This search looks for the pressure at which the lattice parameter c of BaHfTi2O7 (Imma) hits 10.510 Å to within 0.020 Å, using r2SCAN+rVV10 as implemented in the unnamed code. The setup allows runs at 0, 4, 8, 12 and 16 GPa and at nothing in between.

Starting point: 0 GPa, which gives 10.593 Å. The current result is too high. It helps to recall that pressure usually shortens the lattice parameters. Following that, we moved to 8 GPa, with a result of 10.423 Å.

Drawing a straight line through the last two points puts the target near 3.9 GPa. So we go to 4 GPa, which gives 10.503 Å. That meets the target of 10.510 Å within the tolerance, so no further runs are needed.

The table below collects every run mentioned so far, kept in the order it was carried out.

| pressure (GPa) | c (Å) |
|---|---|
| 0 | 10.593 |
| 8 | 10.423 |
| 4 | 10.503 |